For LaLu2YO6 (Pm), the strain along [100] under uniaxial stress required to bring the transverse strain to 0.265 %, within 0.050 %, was established by a series of r2SCAN calculations with VASP 6.6.1. Runs can be performed only at the settings -2, -1, +1 and +2 %, and no intermediate values are accessible.

A first run at +2 % gave -0.506 %. The value obtained so far was too low. Since a crystal that is stretched in one direction usually shrinks across it, the search moved to -1 %, which gave 0.251 %. Agreement within the tolerance was thereby reached after two runs, and the search was ended.